**Finding the biaxial strain in the (001) plane at which Bi2SeO2 (I4/mmm) reaches a given mean nearest-neighbour distance**

We searched for the biaxial strain in the (001) plane that brings the mean nearest-neighbour distance of Bi2SeO2 (I4/mmm) to 2.5294 Å within 0.0010 Å, using PET-OMAD-S in UPET. We can run at 0, +0.75, +1.5 and +2.25 % and at no other setting.

Starting at +1.5 %, we obtain 2.5224 Å. The current value is too low. Stretching a crystal usually moves its atoms apart, so +2.25 % is the next choice, and it gives 2.5298 Å.

This lies close enough to the target of 2.5294 Å, and the search is complete after two runs. Between the runs, an interpolation puts exactly 2.5294 Å near +2.209 %.